### SnO2 (P4_2/mnm): electron affinity against thickness of a film with (100) faces

At which thickness of a film with (100) faces does the electron affinity of SnO2 (P4_2/mnm) reach 6.376 eV, within 0.020 eV? Calculations with PBEsol in Quantum ESPRESSO answer this. The runs are limited to 4.8, 7.2, 9.5 and 11.9 Å.

The search begins with a run at 9.5 Å, which gives 6.500 eV. This is too high. One run does not show which way to go. A second run at 11.9 Å gives 6.598 eV.

That step was in the wrong direction. A run on the other side, at 7.2 Å, gives 6.372 eV. This is close enough to the target of 6.376 eV. The search is complete.